Finding the biaxial strain in the (10-10) plane at which Mg (hcp) reaches the wanted maximum zone-centre phonon frequency without LO shift

The task was to find, by calculation with r2SCAN in VASP 6.6.1, the biaxial strain in the (10-10) plane at which Mg (hcp) has a maximum zone-centre phonon frequency without LO shift of 243.17 cm⁻¹ within 2.00 cm⁻¹. Keep in mind that we can run it at -1.5, 0, +1.5 and +3 %, and at no other setting.

The first run, at -1.5 %, gave 285.61 cm⁻¹. Next comes +1.5 %, with a result of 256.68 cm⁻¹. The reason for this choice is that the first run, at an end of the available settings, gave a value that was too high, which leaves only one side open. Going by a straight line through the last two points, the target should be reached near +2.9 %. The nearest available setting, +3 %, gave 242.50 cm⁻¹. That meets the target within the tolerance, so there was no need to go further. In all, the search used three runs.